The biaxial strain in the (001) plane is sought at which the volume per atom of GaSb (zinc blende) reaches 28.30 Å³, within 0.04 Å³. This is answered by calculations with PET-OMAD-S in UPET 0.3.1. Only the settings -2.4, -1.6, -0.8 and 0 % are available for runs.

The starting point is −1.6 %. There, 28.05 Å³ is found.

The present value is too low. The side to search is set by a known relation: stretching a crystal usually gives it more volume. Accordingly −0.8 % is used. It yields 28.29 Å³. The tolerance is met, so no further runs are needed.